Which share of Si replaced by Ge brings SiO2 (P6_3/mmc) to the set density

Goal: find the share of Si replaced by Ge at which the density of SiO2 (P6_3/mmc) reaches 2.59 g/cm³, within 0.04 g/cm³. Calculations with SevenNet-0 in SevenNet 0.13.0 answer this. The settings open to us are limited to 0, 25, 50, 75 and 100 %.

A first calculation at 25 % yields 2.17 g/cm³. This falls short, and the right direction is not yet known. A second run at 0 % gives 1.92 g/cm³. A straight line through the last two runs reaches the target at about 67 %. The nearest available setting is 75 %, which gives 2.57 g/cm³. Target reached within the tolerance after three runs, so no further runs are needed.